For Al4Sb3As (Amm2), the lattice parameter a is to be brought to 4.27 Å within 0.01 Å by choosing the share of Al replaced by In. Runs use PBEsol in the unnamed plane-wave code. No setting other than 0, 25, 50, 75 and 100 % can be run.

A first run is made at 100 %. It gives 4.54 Å.
The first run used the setting at one end of the range, and its value was too high. Only settings on one side remain, so 75 % is next. It gives 4.45 Å.
On a linear estimate the target lies at about 25 %. The nearest setting that can be used is 25 %. It gives 4.33 Å.
Still short of the target, so the search continues in the same direction to 0 %, giving 4.27 Å.
This lies close enough to the target of 4.27 Å, and the search stops after four runs.